**Finding the share of Te replaced by S that gives SnPb4Te4Se (Imm2) the wanted volume per atom**

The question is at which share of Te replaced by S the volume per atom of SnPb4Te4Se (Imm2) reaches 31.30 Å³, within 0.30 Å³. I answer it with PET-MAD-S 1.6 calculations in UPET. For this check, calculations are possible at 0, 25, 50, 75 and 100 % only, and I cannot add intermediate settings.

My first setting was 100 %, which gives 26.94 Å³.

I began at one end of the available settings. The value was too low, so the only settings left to try were on one side, and I continued with 50 %. It gave 30.31 Å³.

From the last two runs, a linear estimate points to about 35 %, so I chose 25 % as the nearest available setting. It gives 32.00 Å³.

No setting meets the target. The target of 31.30 Å³ lies between the results for 25 % and 50 %, which are neighbours, but neither is within tolerance. The closest is 25 % with 32.00 Å³. A straight line between the two results reaches 31.30 Å³ at about 35 %.